Biaxial strain in the (0001) plane needed to reach a target mean nearest-neighbour distance in ZrAs (P6_3/mmc)

For ZrAs (P6_3/mmc), the question is which biaxial strain in the (0001) plane gives a mean nearest-neighbour distance of 2.744 Å, within 0.002 Å. Calculations with MACE-MPA-0, run in MACE, are used to answer it. For this question, results exist at 0, +1.2, +2.4 and +3.6 % only.

The search starts at 0 %, and the value there is 2.713 Å. The value so far is too low. Since stretching a crystal usually moves its atoms apart, the next setting to try is +1.2 %, which gives 2.723 Å. The last two results, joined by a straight line, reach the target at about +3.7 %. Taking the nearest available setting, +3.6 %, gives 2.744 Å. Since this lies within the tolerance, the search is finished.